To find the strain along [0001] under uniaxial stress at which Al3GaIn2N6 (P31m) has a uniaxial stress of -4.22 GPa (within 0.80 GPa), I did a series of MACE-MPA-0+D3(BJ) runs with MACE. The calculations can only be run at -2.4, -1.2, +1.2 and +2.4 %.

Starting at +2.4 %, I obtained 7.63 GPa.

Because more stretching needs more tensile stress, a value that is too high tells you which side of the range to search. I therefore went to -1.2 % and got -3.81 GPa.

That falls within the tolerance, so no further runs were needed.